Which of 11 crystals of space group Cmmm has a net spin moment per atom of 1.07 μB, within 0.08 μB? The net spin moment per atom is calculated for one candidate at a time with PBE in SIESTA. All structures are those obtained by prior relaxation with PBEsol.

The table lists the density of states near the Fermi level of each candidate as obtained in earlier calculations.

\begin{tabular}{lr}
\hline
candidate & DOS within 0.2 eV of the Fermi level (states/eV per atom) \\
\hline
MnCu3 & 0.454 \\
Fe2Ni2O & 0.631 \\
Fe2Co3Pt & 0.821 \\
TaCrO4 & 0.103 \\
HfCr3N4 & 0.371 \\
Fe7Co & 0.746 \\
TaRuO4 & 0.616 \\
VMnO4 & 0.432 \\
TaMn3Zn4 & 0.626 \\
MnCrO4 & 0.296 \\
Fe7Pt & 0.491 \\
\hline
\end{tabular}

The choice is guided by earlier results for crystals of space group Cmmm, in which the net spin moment per atom is mostly larger where the density of states near the Fermi level is higher.

Fe2Co3Pt is taken first and gives 1.84 μB.

To lower the result, TaMn3Zn4, with a lower density of states near the Fermi level of 0.626 states/eV per atom, is calculated next: 1.01 μB.

This crystal meets the criterion, and the search concludes after two runs.